We look for a volume per atom of 28.5 Å³, within 1.0 Å³, among 13 crystals of space group I4/mcm. Each candidate gets its own PET-OMat-S calculation in UPET. The mean atomic mass is known for every candidate. It is given below:

```
candidate  mean atomic mass (u)
RbInTe2                   113.9
Ca5Ge3H                    46.6
MnCo2                      57.6
Fe5SiB2                    41.1
W2Si                      131.9
ScInO3                     41.6
VMo4Si2Ge                  70.4
CsPbBr3                   116.0
La5Si3                     97.4
Hf2Al                     128.0
Mo2Si                      73.3
CdPbS2                     95.9
Hf2Ni                     138.6
```

For crystals of space group I4/mcm, mean atomic mass and volume per atom mostly rise together in earlier results. A higher mean atomic mass thus points to a larger volume per atom. This rule is limited to crystals of space group I4/mcm.

The first candidate is CsPbBr3. Its volume per atom comes out at 42.0 Å³.

Too high. Next comes VMo4Si2Ge, whose mean atomic mass is lower at 70.4 u. Its result is 14.4 Å³.

By a linear estimate, the target corresponds to a mean atomic mass of about 93.7 u. Among those left, CdPbS2 (95.9 u) is closest. The calculation gives 23.2 Å³.

The last two results, joined by a straight line, suggest a mean atomic mass of about 111.3 u. Next is RbInTe2, whose mean atomic mass of 113.9 u comes nearest. It gives 38.9 Å³.

Drawing a straight line through the last two points gives a mean atomic mass near 102.0 u. La5Si3, at 97.4 u, is the nearest remaining choice. It yields 27.9 Å³.

La5Si3 gives 27.9 Å³ and meets the target. The search needed five runs.